At which share of Mg replaced by Sb does the lattice parameter b of MgSiN2 (Pna2_1) reach 6.678 Å, within 0.020 Å? We answer this with PET-OMat-S calculations in UPET 0.3.1. The available runs cover 0, 6.25, 12.5 and 25 %, and no other settings.

The first run, at 12.5 %, gives 6.628 Å. The value lies below the target, and one run alone does not show the direction. So we also calculate at 25 % and get 6.712 Å. So 12.5 % and 25 % bracket the target of 6.678 Å, yet neither result is close enough. The nearer one is 25 %, giving 6.712 Å. If we draw a straight line between the two results, it reaches the target at roughly 19.9 %.